This section seeks the pressure that brings the change in volume per atom of Ba2FePbO6 (Fm-3m) to -5.0 %, within 0.3 %. The calculations are done with PBEsol in Quantum ESPRESSO. Only the settings 3, 6, 9 and 12 GPa were available for the runs.

Starting at 6 GPa, the calculation gives -4.0 %.

One run does not reveal in which direction a lower value lies, so a second run is made at 12 GPa. The result is -7.3 %.

From a straight line through the last two points, about 7.8 GPa should reach the target. Running at the nearest setting, 9 GPa, gives -5.7 %.

Between the neighbouring settings 6 GPa and 9 GPa, the results bracket the target of -5.0 % without either falling inside the tolerance. The search therefore finds no suitable setting. Closest is 9 GPa, which gives -5.7 %, and a straight line between the two results meets the target at about 7.8 GPa.